We want to find which of 9 crystals that contain titanium has a formation energy of -2.387 eV/atom, within 0.080 eV/atom. We calculate the formation energy for one candidate at a time with SevenNet-0 in SevenNet. From earlier calculations, I already know the mean nearest-neighbour distance of every candidate:

```
candidate,structure,mean nearest-neighbour distance (Å)
Ti2TaSi2,P4/mbm,2.51
KTi2BiO6,I-42m,2.10
TiVSi2Ge2,C2,2.56
HfTiPb2O6,Pmm2,2.06
TiHgO3,R-3c,2.06
Ba3ZrTiSnO9,Amm2,2.21
TiNb2C3,Immm,2.21
TiWSi2,Pmc2_1,2.53
PbTiO3,Amm2,1.99
```

Among crystals that contain titanium, a larger mean nearest-neighbour distance mostly goes with a higher formation energy, according to earlier results. This guides which candidate I pick next.

The search opens with HfTiPb2O6, which gives -2.473 eV/atom. The value falls short of the target. We therefore try KTi2BiO6, which has a larger mean nearest-neighbour distance of 2.10 Å, and obtain -2.419 eV/atom. The search stops here, after two runs, because this crystal meets the target closely enough.